We search among 14 crystals of space group Imm2 that contain phosphorus for one with a formation energy of -0.450 eV/atom within 0.020 eV/atom, computing one candidate after the other with PBEsol in VASP. For each candidate, the table gives the volume per atom known from earlier calculations.

```
candidate      volume per atom (Å³)
Ga2InAsP2                     22.54
Al3GaInP5                     21.30
Ba4Cu4SbAsP2                  24.34
AlIn4As4P                     26.45
Al6InAs2P5                    21.79
Ta2AsP                        16.26
AlGaBP3                       17.12
Ga2In3As2P3                   24.22
Al4In4Bi4AsP3                 28.57
CsTlP2S6                      26.83
Ga5P4N                        18.06
Mg4Cr4P4Br3Cl                 23.79
AlGa4PN4                      12.69
TaNb2P3                       15.52
```

Among crystals of space group Imm2 that contain phosphorus, a larger volume per atom mostly goes with a higher formation energy, according to earlier results. This guides our choice of candidates. Ta2AsP comes first. Its formation energy is -0.801 eV/atom. The result falls short of the target. Next comes Ga2InAsP2, whose volume per atom is larger at 22.54 Å³, and it yields -0.298 eV/atom. A straight line through the last two results places the target at a volume per atom of about 20.64 Å³. Among the remaining candidates, Al3GaInP5 comes nearest, with 21.30 Å³, and gives -0.453 eV/atom. With this the target -0.450 eV/atom is reached, and this crystal is our answer. The search uses three runs.